Calculations with PBEsol, performed in VASP, are used to determine the pressure at which Ta3SbO10 (P4mm) attains a mean nearest-neighbour distance of 1.8933 Å, within 0.0020 Å. Runs are restricted to the settings 0, 3, 6 and 9 GPa.

The initial run is made at 0 GPa and gives 1.9042 Å.

At this stage the result was too high. It is known that pressure usually brings the atoms closer together. Accordingly, the search moved to 3 GPa, where the calculated value was 1.8920 Å. This result lies within the tolerance, and the search ended.